The question addressed is at which biaxial strain in the (001) plane the volume per atom of Na2PtH4 (I4/mmm) comes to 12.98 Å³, within 0.03 Å³. It is answered with PBEsol calculations in Quantum ESPRESSO. Runs are restricted to -1, 0, +1 and +2 %.

A value of 12.79 Å³ results from the initial run at 0 %. The value obtained so far is too low. Since stretching a crystal usually gives it more volume, +1 % was run next, and 12.98 Å³ was obtained. This is within the tolerance, and the search ends after two runs.